Finding the biaxial strain in the (100) plane that gives Cd4TeSeS2 (Amm2) the required in-plane stress

To find the biaxial strain in the (100) plane that gives Cd4TeSeS2 (Amm2) an in-plane stress of -0.7 GPa (within 0.1 GPa), we ran a series of LDA calculations in CP2K. Only the settings -1.6, -0.8, +0.8 and +1.6 % can be used here, so any value in between has to be judged from these runs.

A first calculation at +1.6 % returns 1.3 GPa. The current value is too high, and more stretching needs more tensile stress. This points to +0.8 % as the next setting. The run gives 0.7 GPa. A linear estimate from the last two runs puts the target near -1.07 %. We run at -0.8 %, the closest available setting, and get -0.7 GPa. This falls inside the tolerance, so no further runs are needed. In total the search took three runs.